At which share of Ge replaced by Sn does the lattice parameter c of SiGe3O8 (P2/m) reach 8.93 Å, within 0.02 Å? I answered this with rigid-ion Morse calculations in LAMMPS. Runs are possible at 0, 33.3, 66.7 and 100 % and at no other settings.

I started at 100 %, which gives 9.25 Å. The next run uses 66.7 % and gives 9.07 Å. I chose it because the first run, made at the extreme setting, gave a result that was too high, so only settings on one side were left.

A straight line through the last two runs reaches the target at about 41 %. The nearest setting available is 33.3 %, which gives 8.93 Å. That is close enough to 8.93 Å, so I ended the search here.